### A target surface energy among films that contain cobalt

Among 10 films that contain cobalt, we look for one with a surface energy of 2.1 J/m², to within 0.1 J/m². Each candidate is calculated in turn, with LDA in VASP.

Here is the mean nearest-neighbour distance for each candidate, taken from earlier calculations.

```
candidate	crystal structure	film	mean nearest-neighbour distance (Å)
CoAgSb2(10-10)	P-3m1	7.0 Å	2.53
Co2PdSi6(10-11)	P-3m1	6.2 Å	2.27
TiVCo2Si2(010)	P2_1/m	7.2 Å	2.28
CoPd(10-10)	P-3m1	9.1 Å	2.43
CoCuAg(110)	I4mm	5.5 Å	2.45
AlCoNiAs(010)	Pmc2_1	11.4 Å	2.29
LuCoTeSe(11-20)	P3m1	3.7 Å	2.45
FeCo(110)	CsCl type	15.6 Å	2.37
Fe2CoNiB2(110)	Fmm2	3.5 Å	1.95
Co3Pd4(100)	C2/m	10.5 Å	2.49
```

Earlier results for films that contain cobalt show that those with a larger mean nearest-neighbour distance mostly have a lower surface energy. We use this to guide the choice.

1. Starting with AlCoNiAs(010), we get 2.4 J/m².
2. Since the result is above the target, we pick FeCo(110), with a larger mean nearest-neighbour distance of 2.37 Å. Result: 2.8 J/m².
3. For FeCo(110), the value went the wrong way despite the rule of thumb. Clearly the mean nearest-neighbour distance does not decide everything, and the search continues. Since the result is above the target, we pick Co3Pd4(100), with a larger mean nearest-neighbour distance of 2.49 Å. Result: 2.2 J/m².

So this is the crystal we wanted, and the search ends here.